One by one, 10 crystals that contain indium can be calculated with PBEsol in Quantum ESPRESSO. The question is which of them has a formation energy of -0.29 eV/atom, within 0.06 eV/atom. Earlier calculations give the mean nearest-neighbour distance of each candidate, as listed below.

```
candidate  structure  mean nearest-neighbour distance (Å)
Sc3InC         Pm-3m                               2.4371
SrIn4         I4/mmm                               3.0120
In4SbAs3        P3m1                               2.6589
In2SnO5         Pnma                               2.0229
NbIn2SbO8         P2                               1.9745
MgZrInIr       F-43m                               2.8377
YScInN3         Cmmm                               2.2871
YAlIn2N4        Cmmm                               2.1968
In2AuSn2        I4mm                               3.1076
InAg3          Fm-3m                               2.8390
```

Within crystals that contain indium, earlier results link a larger mean nearest-neighbour distance to a higher formation energy in most cases. That link steers the choice.

1. For YAlIn2N4, the first candidate, the result is -0.64 eV/atom.
2. The result is too low. Aiming higher, we pick a candidate with a larger mean nearest-neighbour distance, namely Sc3InC with 2.4371 Å, and obtain -0.73 eV/atom.
3. With Sc3InC, the result drifts away from the target instead of toward it, so factors besides mean nearest-neighbour distance play a part. The search moves on. Since the result is too low, the search turns to MgZrInIr, whose mean nearest-neighbour distance is larger at 2.8377 Å. Its result is -0.50 eV/atom.
4. The value is below the target, so the next choice is SrIn4, with a larger mean nearest-neighbour distance of 3.0120 Å, and it gives -0.30 eV/atom.

This is the crystal the search was looking for, found after four runs.